Finding a crystal with a set Debye temperature among crystals that contain nickel

The search covers 11 crystals that contain nickel, looking for a Debye temperature of 401.5 K within 4.0 K. I calculated the Debye temperature for one candidate at a time, with EAM in LAMMPS.

Earlier calculations give the mean nearest-neighbour distance for every candidate, listed here:

| candidate | structure | mean nearest-neighbour distance (Å) |
|---|---|---|
| Co3Ni3Pt2 | C2/m | 2.5419 |
| CoNiPd2 | Pmm2 | 2.5714 |
| Fe3Co2Ni | P4/mmm | 2.4565 |
| Fe2Co3Ni3 | P4mm | 2.5074 |
| Fe2CoNi | Cm | 2.5097 |
| NiCu2Au | P2/m | 2.6025 |
| Co3NiCu2 | Cm | 2.4972 |
| Co2NiPt | P4/mmm | 2.5474 |
| Fe6CoNi | P4/mmm | 2.4692 |
| Co3Ni2Cu3 | P2/m | 2.4994 |
| FeCoNi2 | R-3m | 2.5040 |

A helpful pattern from earlier work on crystals that contain nickel is that those with a larger mean nearest-neighbour distance mostly have a lower Debye temperature. We can use that to decide which candidate to try. Starting with CoNiPd2, the calculated Debye temperature is 311.9 K. Too low, so the next choice is a crystal whose mean nearest-neighbour distance is smaller. That is Fe2CoNi, at 2.5097 Å, and it comes out at 348.8 K. The result is below the target. I therefore moved to a crystal with a smaller mean nearest-neighbour distance, namely Fe6CoNi (2.4692 Å), which gives 430.9 K. The last two results, joined by a straight line, reach the target at a mean nearest-neighbour distance near 2.4837 Å. Co3NiCu2 is the nearest remaining candidate, at 2.4972 Å, and comes out at 402.9 K. This is close enough to the target of 401.5 K, so the search ends here, after four runs.